Search over biaxial strain in the (10-10) plane for a set band gap of AlInCu2O4 (P-3m1)

At what biaxial strain in the (10-10) plane does the band gap of AlInCu2O4 (P-3m1) reach 0.567 eV, within 0.020 eV? To be settled by PBEsol calculations in GPAW. Possible settings for the runs: -1.5, 0, +1.5 and +3 % only.

Run 1, at 0 %, gives 0.731 eV. Since the value is too high and one run cannot show the trend, a run at -1.5 % follows. It gives 0.846 eV. Drawing a straight line through the last two points puts the target near +2.1 %. The closest setting on offer is +1.5 %. Result: 0.581 eV. Inside the tolerance, so search finished. Total: three runs.